## Screening of crystals of three elements by Debye temperature

The aim was to find which of 10 crystals of three elements had a Debye temperature of 1462.55 K, within 20.00 K. The Debye temperature was calculated with SOGGA11 in VASP 6.6.1 for one candidate at a time. The table below gives the volume per atom of every candidate, as known from previous calculations.

<table>
<tr><th>candidate</th><th>structure</th><th>volume per atom (Å³)</th></tr>
<tr><td>Ba2AuP</td><td>Heusler</td><td>31.31</td></tr>
<tr><td>ScInN2</td><td>P4/nmm</td><td>12.12</td></tr>
<tr><td>V2SnC</td><td>P6_3/mmc</td><td>14.21</td></tr>
<tr><td>RuSbO3</td><td>R3c</td><td>11.20</td></tr>
<tr><td>ZnSnAs2</td><td>I-42d</td><td>25.48</td></tr>
<tr><td>Sr2AuP</td><td>Heusler</td><td>28.17</td></tr>
<tr><td>Ca2AuP</td><td>Heusler</td><td>23.89</td></tr>
<tr><td>Mg3BN3</td><td>P4/mmm</td><td>10.67</td></tr>
<tr><td>ZnGeAs2</td><td>I-42d</td><td>22.66</td></tr>
<tr><td>B3PN2</td><td>Imm2</td><td>7.53</td></tr>
</table>

In earlier results for crystals of three elements, crystals whose volume per atom was larger mostly had a lower Debye temperature. Candidates were chosen with this in mind.

1. The first candidate was V2SnC, whose Debye temperature came out as 438.45 K.
2. As the value fell short of the target, the next candidate was Mg3BN3, whose volume per atom was smaller at 10.67 Å³. The result was 591.21 K.
3. The value lay below the target, so the search moved to a smaller volume per atom. For B3PN2, with 7.53 Å³, the calculation gave 1448.67 K.

The crystal was therefore the one sought, and the search concluded.